## Picking a crystal by its density of states near the Fermi level from crystals of space group Cmc2_1

One of 8 crystals of space group Cmc2_1 is wanted whose density of states near the Fermi level is 0.180 states/eV per atom within 0.004 states/eV per atom. The density of states near the Fermi level comes from PBEsol runs in VASP 6.6.1, one crystal per run.

Already available for every candidate is its mean atomic mass:

```
candidate,mean atomic mass (u)
WSbP,112.2
NbVN2,43.0
WAs2,111.2
MoSbP,82.9
MoCS,46.7
MoP2,52.6
LiSnSb,82.5
WP2,81.9
```

Guide for the choice: in earlier results for crystals of space group Cmc2_1, the density of states near the Fermi level was mostly higher where the mean atomic mass was higher.

Starting with MoSbP, the density of states near the Fermi level comes out at 0.220 states/eV per atom.

The result is above the target. We move to a lower mean atomic mass and take MoP2 (52.6 u), which gives 0.165 states/eV per atom.

The value falls short of the target, so the next candidate has a higher mean atomic mass. WP2, at 81.9 u, gives 0.181 states/eV per atom.

The crystal fits the target 0.180 states/eV per atom. The search is finished.